A search through crystals that contain molybdenum for a given formation energy

Which of 10 crystals that contain molybdenum has a formation energy of -0.212 eV/atom, within 0.030 eV/atom? We calculate the formation energy for one candidate at a time. Each run uses PBE+D3(BJ) in GPAW.

The table below lists the candidates with their known mean atomic mass.

```
candidate     structure  mean atomic mass (u)
MoSnTe2Se2         P3m1                   105
ReMoSe2S2            Cm                    84
VMoS4             P-3m1                    46
WMo3Se2S6          P3m1                    68
ZrMo2S6              Cm                    53
Mo3SnSe3S5         P3m1                    67
MoSnSe4           P-6m2                    88
WMo3Te2Se3S3         Pm                    88
Mo3SnS8           P-6m2                    55
W2Mo2TeS7          P3m1                    76
```

Among crystals that contain molybdenum, a higher mean atomic mass mostly goes with a higher formation energy. This is known from earlier results. It guides the choice of candidates.

1. First comes VMoS4. The calculated formation energy is -1.007 eV/atom.
2. The result is below the target. The next candidate should have a higher mean atomic mass. We take MoSnTe2Se2, whose mean atomic mass is 105 u. It gives -0.209 eV/atom.

The value agrees with -0.212 eV/atom within the tolerance. So this crystal is the one we wanted.